Which of 14 tin-doped crystals reaches a change in volume per atom of 3.5 %? A deviation of up to 0.2 % is accepted. The candidates are calculated one after the other, using PBEsol in the unnamed plane-wave code. Known values of the distance to the site's neighbours from earlier calculations are listed for all candidates.

| candidate | crystal structure | defect | mean distance to neighbours (Å) |
|---|---|---|---|
| MgSe | zinc blende | Sn-doped, cell of 54 atoms | 2.84 |
| HfTi2CN2 | Imm2 | Sn-doped, cell of 30 atoms | 2.22 |
| Y2O3 | C2/m | Sn-doped, cell of 30 atoms | 2.44 |
| TlS | I4/mcm | Sn-doped, cell of 32 atoms | 3.20 |
| LiSiBO4 | I-4 | Sn-doped, cell of 35 atoms | 2.06 |
| In4AsP3 | Cm | Sn-doped, cell of 32 atoms | 2.60 |
| Y2ScGaN4 | R3m | Sn-doped, cell of 32 atoms | 2.25 |
| Sc2AlGaO6 | R3 | Sn-doped, cell of 40 atoms | 2.19 |
| NbAlO4 | C2/m | Sn-doped, cell of 36 atoms | 2.04 |
| MnO2 | rutile | Sn-doped, cell of 24 atoms | 2.02 |
| Al2GaInN4 | P-42m | Sn-doped, +1% biaxial strain in the (001) plane, cell of 32 atoms | 2.11 |
| GeO2 | P4_12_12 | Sn-doped, cell of 24 atoms | 1.95 |
| CsMnSb | P4/nmm | Sn-doped, cell of 24 atoms | 2.72 |
| LaMgGa | P-62m | Sn-doped, cell of 27 atoms | 3.26 |

Guide for the search: earlier results for tin-doped crystals. In these, the change in volume per atom is mostly smaller where the distance to the site's neighbours is larger.

Sn-doped Al2GaInN4 is calculated first. It gives 2.0 %. Since the value is too low, Sn-doped GeO2 follows. Its distance to the site's neighbours of 1.95 Å is smaller. The calculation gives 3.4 %. The condition is fulfilled by this crystal. No further candidates are examined.